Dependence of the density of states near the Fermi level of TiMoS4 (P-6m2) on the biaxial strain in the (0001) plane

The aim is to find the biaxial strain in the (0001) plane at which the density of states near the Fermi level of TiMoS4 (P-6m2) reaches 0.310 states/eV per atom, within 0.005 states/eV per atom. Calculations with r2SCAN in VASP are used to answer this. The crystal structures were relaxed beforehand with a different method, r2SCAN+D3(BJ). Calculations are available only at the settings -1, 0, +1 and +2 %.

The first run, at −1 %, gives 0.240 states/eV per atom. The result of the first run, made at an end of the range, is too low. Only settings on one side are left, and +1 % comes next, giving 0.311 states/eV per atom. Since this value is within the tolerance of the target value, no further runs are needed. Interpolation between the runs suggests that 0.310 states/eV per atom is reached precisely at about +0.97 %.